The aim here is to find the share of Ge replaced by Si at which GeO2 (rutile) has a lattice parameter c of 2.69 Å, give or take 0.01 Å, using calculations with PBEsol in VASP. Only certain settings are open to the calculations here, namely 0, 25, 50, 75 and 100 %.

Starting at 0 %, we obtain 2.89 Å. The search began at an extreme setting, and the result came out too high. That leaves settings on one side only. Trying 25 % next gives 2.84 Å. Drawing a straight line through the two most recent results puts the target near 100 %. We run at 100 %, the closest setting on offer, and get 2.68 Å. The result is within the tolerance, so the search finishes after three runs.